**Screening crystals of space group P3m1 that contain nitrogen for one particular formation energy**

Which of 8 crystals of space group P3m1 that contain nitrogen has a formation energy of -1.26 eV/atom, within 0.04 eV/atom? The formation energy is calculated with PBE in VASP 6.6.1, one candidate at a time.

The volume per atom of every candidate is known from previous calculations. Here they are.

| candidate | volume per atom (Å³) |
|---|---|
| AlGa5Sb3N3 | 19.76 |
| ScAl2GaN4 | 11.89 |
| Ti5NbC3N3 | 10.09 |
| TiNbW3N5 | 10.37 |
| TiNbCrN3 | 9.74 |
| Ga4AsN3 | 14.31 |
| TiCdSbN | 23.38 |
| LaScGaN3 | 13.10 |

Earlier results for crystals of space group P3m1 that contain nitrogen show a pattern. Those with a larger volume per atom mostly have a higher formation energy. That helps steer the search.

1. The search opens with AlGa5Sb3N3. Its formation energy is -0.10 eV/atom.
2. That is too high, so the next candidate should have a smaller volume per atom. The choice is Ti5NbC3N3, whose volume per atom is 10.09 Å³. It gives -1.26 eV/atom.

This crystal is the one the search was looking for.